Adjustment of biaxial strain in the (110) plane to a target minimum direct gap in InP (zinc blende)

For InP (zinc blende), the biaxial strain in the (110) plane is sought at which the minimum direct gap equals 0.94 eV within a tolerance of 0.02 eV. The calculations use G0W0@PBE in VASP. The structures used here are those obtained earlier by relaxation with PBE. At settings other than -1.2, 0, +1.2 and +2.4 %, no runs could be done.

The search begins at +2.4 %, where the result is 0.56 eV.

The first run was made at one end of the available range of settings, and its value was too low. Only settings on one side therefore remain, and the next run, at +1.2 %, gives 0.76 eV.

A straight line fitted through the two latest points meets the target near +0.1 %. The closest setting available, 0 %, yields 0.95 eV.

The result therefore agrees with the target of 0.94 eV within the tolerance, and no further run is needed.

The runs described above are listed below in the order in which they were carried out.

| strain (%) | minimum direct gap (eV) |
|---|---|
| 2.4 | 0.56 |
| 1.2 | 0.76 |
| 0 | 0.95 |